This search aims to find which of 9 crystals of space group P6_3/mmc reaches a Young's modulus of 343.42 GPa, to within 6.00 GPa. The calculations use PBE in GPAW 26.7.0, one crystal after another. The table below gathers the volume per atom of each candidate, taken from earlier calculations.

```json
[
  {"candidate": "Al", "volume per atom (Å³)": 16.58},
  {"candidate": "Nb2BP", "volume per atom (Å³)": 14.15},
  {"candidate": "Na2Te", "volume per atom (Å³)": 28.33},
  {"candidate": "NaBeAs", "volume per atom (Å³)": 19.16},
  {"candidate": "Li3Sb", "volume per atom (Å³)": 19.83},
  {"candidate": "Li3Bi", "volume per atom (Å³)": 21.28},
  {"candidate": "Na3As", "volume per atom (Å³)": 25.48},
  {"candidate": "Hf2SN2", "volume per atom (Å³)": 14.42},
  {"candidate": "Li3As", "volume per atom (Å³)": 16.26}
]
```

The choice is guided by a trend seen in earlier results for crystals of space group P6_3/mmc: those with a larger volume per atom mostly have a lower Young's modulus.

For Li3Sb, the first crystal tried, the result is 56.87 GPa. Since the value is below the target, the search moves to a crystal with a smaller volume per atom, namely Nb2BP (14.15 Å³), which gives 342.01 GPa. With that, the target of 343.42 GPa is met within the tolerance, and the search has found its crystal after two runs.